Among 9 crystals of four elements, I'm looking for one whose density of states at the Fermi level comes to 0.71 states/eV per atom, within 0.02 states/eV per atom. Method: revPBE in SIESTA 5.4.2, one candidate per run. All structures come from an earlier relaxation with PBEsol. For reference, the mean atomic mass of each candidate, known beforehand:

| candidate | structure | mean atomic mass (u) |
|---|---|---|
| Ti2FeSe2S2 | C2/m | 53.38 |
| Zr3Co3SiGe2 | P-6 | 69.31 |
| Ti2MnSe2S2 | C2/m | 53.25 |
| Hf3Co3SiGe2 | P-6 | 98.40 |
| Co3W3SiGe2 | P-6 | 100.18 |
| Ti2NiSe2S2 | C2/m | 53.78 |
| Ti3Co3SiGe2 | P-6 | 54.86 |
| MgTi2Se2S2 | C2/m | 48.87 |
| Ta3Co3SiGe2 | P-6 | 99.22 |

Earlier results for crystals of four elements show that those with a higher mean atomic mass mostly have a higher density of states at the Fermi level as well. That guides which candidate to try.

Starting with Co3W3SiGe2, the calculated density of states at the Fermi level is 0.98 states/eV per atom. The result is above the target, so the next candidate should have a lower mean atomic mass. Zr3Co3SiGe2 has 69.31 u and comes out at 0.68 states/eV per atom. That's too low, so next is a crystal with a higher mean atomic mass: Hf3Co3SiGe2, at 98.40 u. It gives 0.72 states/eV per atom. This result fits, so this crystal is the answer and the search ends.